The task is to find the biaxial strain in the (001) plane at which Ta6O (C2/m) has a density of 15.83 g/cm³, within 0.02 g/cm³. The calculations are carried out with MACE-MPA-0 in MACE. Calculations can only be run at the following settings: -3, -2, -1 and 0 %.

The first calculation is made at 0 % and gives 15.67 g/cm³. The current value is too low, and stretching a crystal usually lowers its density. This points towards -1 %, where the result is 15.82 g/cm³. The target of 15.83 g/cm³ is met within the tolerance, and the search ends here.